For MgZn5O6 (P3m1), we want the strain along [1-100] under uniaxial stress that gives a uniaxial stress of -0.9 GPa within 0.2 GPa. Calculations with rigid-ion Morse in LAMMPS settle this. The set of possible settings is limited to -2, -1, +1 and +2 %.

At +2 %, the first result is 2.0 GPa.
So far the result is too high, and more stretching needs more tensile stress. That points to -1 % as the next setting. It gives -1.0 GPa.
This is within the tolerance, so the search ends here.